# Finding the pressure that gives ZrHfSe4 (I-4m2) the wanted volume per atom

We seek the pressure at which ZrHfSe4 (I-4m2) attains a volume per atom of 24.20 Å³ to within 0.10 Å³, determining it through PBEsol calculations in GPAW. It should be kept in mind that the available settings are limited to 0, 1.5, 3 and 4.5 GPa.

The first run, at 0 GPa, gives 25.25 Å³.
The result so far was too high, and since pressure lowers the volume per atom, the next run used 3 GPa, which gave 23.56 Å³.
On a linear estimate the target lies at about 1.9 GPa, and at 1.5 GPa, the nearest setting available, one obtains 24.25 Å³.
As this result falls within the tolerance around the target of 24.20 Å³, the search stopped at this point.